# A target formation energy among crystals that contain zirconium

Question: which of 16 crystals that contain zirconium has a formation energy of -0.9420 eV/atom, within 0.0900 eV/atom? The formation energy is calculated with PBEsol in VASP, one candidate at a time. Earlier calculations give the mean nearest-neighbour distance of each candidate:

```
candidate      structure  mean nearest-neighbour distance (Å)
Zr2HfSiS8           Pmm2                                 2.53
ZrMo           CsCl type                                 2.86
ZrTiSi2N4O2           P1                                 1.72
ZrTiGe2O6           Pmm2                                 1.95
Ba2ZrRuO6         P4/mmm                                 2.19
ZrGeSb            P4/nmm                                 2.83
ZrTi2Ni2Si3           Pm                                 2.37
SrZrO2               R3m                                 2.13
Zr2TiOs3           P-3m1                                 2.73
Zr2MoC          P6_3/mmc                                 2.44
ZrSn3Se8            R-3m                                 2.70
ZrWC                P3m1                                 2.18
Zr2Se3S               C2                                 2.47
ZrTaCo4Si4          C2/m                                 2.32
ZrHfTi2Pb4O12       I4mm                                 2.04
ZrTiSeS3            Amm2                                 2.45
```

Guide: among crystals that contain zirconium, earlier results link a larger mean nearest-neighbour distance with a higher formation energy in most cases.

First candidate: ZrTiSi2N4O2, with -1.8333 eV/atom. Since the value is too low, the next candidate has a larger mean nearest-neighbour distance: ZrHfTi2Pb4O12, with 2.04 Å. Result: -2.5145 eV/atom. ZrHfTi2Pb4O12 moved the result away from the target, against the rule of thumb. So mean nearest-neighbour distance is not all that counts. The search continues. Since the value is too low, the next candidate has a larger mean nearest-neighbour distance: Zr2HfSiS8, with 2.53 Å. Result: -0.9698 eV/atom. This matches the target of -0.9420 eV/atom, so this crystal is the one sought. The search ends after three runs.